**Search among crystals that contain oxygen for a specified volume per atom**

This memo reports a search among 14 crystals that contain oxygen for one with a volume per atom of 10.32 Å³, to within 0.20 Å³. Candidates are calculated one after another with CHGNet 0.3.0 using the chgnet package.

Known values of mean atomic mass for all candidates are given in the following table.

```
candidate                  mean atomic mass (u)
La2AlFeO6 (P4/mmm)                        45.66
Fe2OF3 (Pmn2_1)                           30.78
Ge3SnO8 (C2/m)                            38.72
Sr3HfMoO7 (I4mm)                          54.11
Bi2SO2 (I4/mmm)                           96.40
La2AlRuO6 (P4/mmm)                        50.19
La2HfCoO6 (Fm-3m)                         61.12
Y2ZnNiO6 (R-3)                            39.79
CsAlO2 (Fd-3m)                            47.97
In2CdO4 (spinel)                          58.01
BaNbO3 (cubic perovskite)                 55.65
TaV2SbO10 (Pm)                            40.33
Sr3Hf2O7 (I4/mmm)                         60.99
Ba2NbFeO6 (P4/mmm)                        51.94
```

Guided by earlier results for crystals that contain oxygen, where a higher mean atomic mass mostly came with a larger volume per atom, the search picks candidates accordingly.

First up is Ba2NbFeO6, at 14.02 Å³. That is too high, so a crystal with a lower mean atomic mass is next: Ge3SnO8, with a mean atomic mass of 38.72 u. It gives 10.43 Å³. Target of 10.32 Å³ met. This crystal is the one the search was after.